We search 9 crystals that contain zinc for an effective electron mass of 0.08 mₑ within 0.01 mₑ, running PBEsol+D3(BJ) in SIESTA for one candidate after another. Before these calculations, all structures had been relaxed with PBE.

Previous calculations provide the band gap of every candidate, as listed below.

| candidate | structure | band gap (eV) |
|---|---|---|
| Zn5CdSeS5 | P3m1 | 1.3 |
| Mg2ZnHgTe3Se | Aem2 | 1.0 |
| Zn2Al3GaO8 | Cm | 2.2 |
| Zn3SiO5 | P4/nmm | 1.8 |
| Zn5TeSeS3 | Imm2 | 1.0 |
| Mg4ZnHg3Te6Se2 | Cm | 0.8 |
| MgZn2CdO4 | P3m1 | 0.5 |
| ZnS | P6_3mc | 2.2 |
| Mg4Zn3HgTe6Se2 | Cm | 1.2 |

Earlier results for crystals that contain zinc show that those with a larger band gap mostly have a larger effective electron mass. This guides the choice of the next candidate. We start with Zn5CdSeS5. Its effective electron mass comes out as 0.14 mₑ. Above the target, so the search turns to a smaller band gap. Mg4ZnHg3Te6Se2, at 0.8 eV, yields 0.08 mₑ. Mg4ZnHg3Te6Se2 meets the target of 0.08 mₑ with 0.08 mₑ, after two runs.